Which of 14 crystals that contain platinum has a density of 8.9 g/cm³, to within 0.4 g/cm³? To answer this, the density is calculated with BEEF-vdW in VASP for one candidate at a time.

For each candidate, the mean atomic mass is already available and is listed below.

| candidate | structure | mean atomic mass (u) |
|---|---|---|
| AuPt3 | I4/mmm | 196 |
| Nb2PtW | Amm2 | 141 |
| HfPtSi | Pnma | 134 |
| FeCoPtMo | P4/nmm | 101 |
| Pt2WMo5 | P-4m2 | 132 |
| Al7Co5Pt2 | P2/m | 62 |
| NiPtSi2 | Pmn2_1 | 77 |
| Ta3Pt | Pm-3n | 184 |
| CoPtSi2 | Pmc2_1 | 78 |
| AuPt | CsCl type | 196 |
| Pt2SeS | P4/mmm | 125 |
| TiPt2Mo5 | P-4m2 | 115 |
| TaPt2Mo5 | P-4m2 | 131 |
| PdPtSi2 | Pmc2_1 | 89 |

Among crystals that contain platinum, a higher mean atomic mass has in earlier results mostly gone together with a higher density. The search draws on this tendency.

FeCoPtMo is calculated first and gives 12.3 g/cm³. Being too high, this value points to a crystal with a lower mean atomic mass. Al7Co5Pt2, with 62 u, is calculated next and gives 8.2 g/cm³. A straight line through the last two results places the target at a mean atomic mass of about 69 u. Of the remaining candidates, NiPtSi2 comes closest, with 77 u, and gives 9.2 g/cm³. This crystal is therefore the one sought, and the search ends.